## Screening films that contain molybdenum for a target surface energy

Which of 12 films that contain molybdenum has a surface energy of 2.07 J/m², within 0.08 J/m²? Calculations with r2SCAN in VASP 6.6.1 are run for one candidate at a time. Previous calculations have determined the mean nearest-neighbour distance of all candidates. The table gives these results.

| candidate | crystal structure | film | mean nearest-neighbour distance (Å) |
|---|---|---|---|
| NiMo2(101) | I4/mcm | 5.5 Å | 2.4301 |
| ZrMo2N3(010) | Cmc2_1 | 15.0 Å | 2.1542 |
| TaWMo3(010) | Cm | 4.5 Å | 2.5631 |
| WMoSi4(110) | P4/mmm | 9.0 Å | 2.5305 |
| Ti2Mo2CN(010) | Imm2 | 8.4 Å | 2.0347 |
| TaWMoSi6(100) | Fmm2 | 6.8 Å | 2.5467 |
| MoSiC2(11-20) | R3m | 9.3 Å | 1.8943 |
| TiMo2S4(010) | C2/m | 6.3 Å | 2.3413 |
| WMo5(100) | C2/m | 3.8 Å | 2.4499 |
| CaMoO4(001) | I4_1/a | 5.7 Å | 1.8641 |
| Nb2Mo3(110) | I4/mmm | 6.7 Å | 2.6908 |
| MoSi2(0001) | P6_222 | 4.4 Å | 2.4977 |

Among films that contain molybdenum, the mean nearest-neighbour distance and the surface energy mostly rise together, according to earlier results. The search uses this relation. The calculation begins with TaWMoSi6(100) and yields 2.31 J/m². The target lies below this value. The next crystal should have a smaller mean nearest-neighbour distance, and WMo5(100), at 2.4499 Å, is chosen. Its result is 3.13 J/m². The result for WMo5(100) moved away from the target, against the rule of thumb. The mean nearest-neighbour distance is therefore not all that counts. The search goes on. Since the result is too high, a candidate with a smaller mean nearest-neighbour distance is chosen. Ti2Mo2CN(010) has a mean nearest-neighbour distance of 2.0347 Å and gives 2.06 J/m². With this result the sought crystal is found. The search is complete.